At what thickness of a film with (10-10) faces does ZrRuAs (P-62m) reach a density of states near the Fermi level of 0.683 states/eV per atom, within 0.005 states/eV per atom? I worked it out with PBEsol calculations in Quantum ESPRESSO. Keep in mind that I can only compute at 5.7, 11.3, 17 and 22.7 Å.

I started at 11.3 Å and got 0.729 states/eV per atom. The value is above the target, and with a single point I can't tell the direction, so I tried 5.7 Å next, which gives 0.754 states/eV per atom. The change moved away from the target, so the next run was at 22.7 Å, in the other direction, which gives 0.660 states/eV per atom. The target falls between 11.3 Å and 22.7 Å. At 17 Å, between them, I get 0.680 states/eV per atom. This is close enough to 0.683 states/eV per atom, so no further runs were needed.